Problem: at which biaxial strain in the (010) plane does the band gap of Ga3AlAs4 (Cm) reach 0.28 eV, within 0.02 eV? We answer this with LDA calculations in GPAW. Calculations are available only at the following settings: -4.5, -3, -1.5 and 0 %.

Starting at 0 %, the calculation yields 0.65 eV.

Our first choice was an extreme setting, and it produced a value that is too high. Only one side of the range is left to search. Running -3 % gives 0.47 eV.

Continuing in the same direction to -4.5 % gives 0.28 eV.

Since this result is within the tolerance of the target, no further run is needed.

For reference, all runs from this exercise are collected here in the order they were carried out.

| strain (%) | band gap (eV) |
|---|---|
| 0 | 0.65 |
| -3 | 0.47 |
| -4.5 | 0.28 |